The task is to pick from 12 crystals that contain zinc one whose maximum zone-centre phonon frequency without LO shift is 465.7 cm⁻¹, to within 30.0 cm⁻¹. I run SevenNet-l3i5 calculations in SevenNet 0.13.0 for one candidate after another.

I start from the mean nearest-neighbour distances found in earlier calculations, listed here for each candidate.

```
candidate	mean nearest-neighbour distance (Å)
Zn2PCl (P-6m2)	2.4541
ZnCdSnO4 (Pmma)	2.0604
ZnCuF4 (Cmmm)	1.9732
Zn4Te3Se (P3m1)	2.6059
ZnPbTeSe (P3m1)	2.7184
LaMnZn2 (P4/mmm)	2.7758
MgZnCdS3 (P3m1)	2.4291
ZnCu3O4 (Pm-3m)	2.1283
Zn3SiO5 (R3m)	1.8258
Zn3BN3 (P4/mmm)	1.7630
MgZn7Se8 (Pm)	2.4923
Zn2TeSe (R3m)	2.5415
```

Among crystals that contain zinc, a larger mean nearest-neighbour distance has mostly gone with a lower maximum zone-centre phonon frequency without LO shift in earlier results, and this guides my choice.

My first choice is Zn3SiO5, which gives 997.5 cm⁻¹. The value is too high, so the next candidate is ZnCu3O4, with a larger mean nearest-neighbour distance of 2.1283 Å. It yields 458.8 cm⁻¹. The result is within the tolerance, so this is the crystal I wanted.